**The maximum zone-centre phonon frequency without LO shift of crystals of space group P3m1 that contain sulfur and a search for a chosen value**

Suppose we want a crystal with a maximum zone-centre phonon frequency without LO shift of 382.91 cm⁻¹, give or take 4.00 cm⁻¹, among 12 crystals of space group P3m1 that contain sulfur. We calculate the maximum zone-centre phonon frequency without LO shift of the candidates one by one with PBEsol, using VASP. The table below gives the known mean atomic mass of each candidate.

| candidate | mean atomic mass (u) |
|---|---|
| ZnCd5Se3S3 | 80.0 |
| NaYSO | 40.0 |
| MgCd2SeS2 | 65.4 |
| MgHg2SeS2 | 94.8 |
| ZrHfSO | 79.4 |
| Mg4TeS3 | 40.1 |
| Mg3CdTeS3 | 51.1 |
| BaTiS3 | 56.3 |
| Zn5CdTe5S | 92.4 |
| MgCd3Se2S2 | 72.9 |
| MgZn2SeS2 | 49.7 |
| Zn3HgSe2S2 | 77.3 |

To choose among the candidates, we relied on a trend seen in earlier results for crystals of space group P3m1 that contain sulfur: a higher mean atomic mass mostly goes with a lower maximum zone-centre phonon frequency without LO shift.

1. First we calculate ZnCd5Se3S3, which gives 315.03 cm⁻¹.
2. We need to bring the value up, so the next crystal should have a lower mean atomic mass. We pick MgCd2SeS2 (65.4 u) and get 342.47 cm⁻¹.
3. A linear estimate from the last two results points to a mean atomic mass of roughly 43.9 u. Among the crystals not yet calculated, Mg4TeS3 is nearest at 40.1 u, and we obtain 381.08 cm⁻¹.

This crystal is therefore the one we set out to find, with 382.91 cm⁻¹ as the target, and no further candidates needed checking.